The aim of this search is to find the pressure at which the density of WMoP2I2 (Pmc2_1) reaches 8.02 g/cm³, within 0.03 g/cm³. Each run is a rev-vdW-DF2 calculation in VASP. No run can be made at settings other than 0, 1, 2 and 4 GPa.

At 0 GPa, the first calculation gives 7.45 g/cm³. So far the value is too low. It is known that pressure raises the density, and this points to 1 GPa as the next setting. The run there returns 7.63 g/cm³. The last two results define a straight line that reaches the target at about 3.2 GPa. Since the closest setting available is 4 GPa, the next run uses it and gives 8.01 g/cm³. That is close enough to the target of 8.02 g/cm³, and the search stops after three runs.